Calculations with PBE in VASP were run for Tl3Se3N (R3m) to find the share of Se replaced by S giving a mean nearest-neighbour distance of 2.3127 Å, within 0.0080 Å. The available settings were 0, 33.3, 66.7 and 100 %, and no runs were made at other values.

A first run was made at 33.3 %. It gave 2.3559 Å. The value was above the target. Since a single run gave no direction, we tried 100 % next, which gave 2.3107 Å. This was within the tolerance, and the search ended there.